One at a time, candidates from 10 crystals that contain fluorine are calculated with SevenNet-l3i5 in SevenNet, until one shows a Debye temperature of 527.6 K within 7.0 K. The table below lists the mean nearest-neighbour distance of every candidate, taken from earlier calculations.

| candidate | mean nearest-neighbour distance (Å) |
|---|---|
| MgZn3F8 (Immm) | 2.0354 |
| TiF2 (fluorite) | 2.2468 |
| Dy2CF2 (P-3m1) | 2.4081 |
| CaPbF4 (R-3m) | 2.4234 |
| La2HSeSF (P3m1) | 2.6244 |
| BaSr3Cl4F4 (I4mm) | 2.7397 |
| KYF4 (R-3m) | 2.3258 |
| SrCaHf2O4F4 (Pm) | 2.1650 |
| MgZnF4 (P-42_1m) | 2.0233 |
| Mg3ZnF8 (Immm) | 2.0168 |

For crystals that contain fluorine, earlier results suggest that the Debye temperature is mostly lower where the mean nearest-neighbour distance is larger. The choice of candidates follows this trend.

1. First, TiF2 is calculated. Its Debye temperature is 465.7 K.
2. The result is below the target. The next candidate, MgZn3F8, has a smaller mean nearest-neighbour distance of 2.0354 Å and gives 425.2 K.
3. This step, to MgZn3F8, went against the rule of thumb and away from the target. The mean nearest-neighbour distance is therefore not everything, and the search continues. Since the value is too low, the search turns to a smaller mean nearest-neighbour distance, choosing Mg3ZnF8 (2.0168 Å). It gives 531.1 K.

This crystal is the one that was looked for, so the search ends after three runs.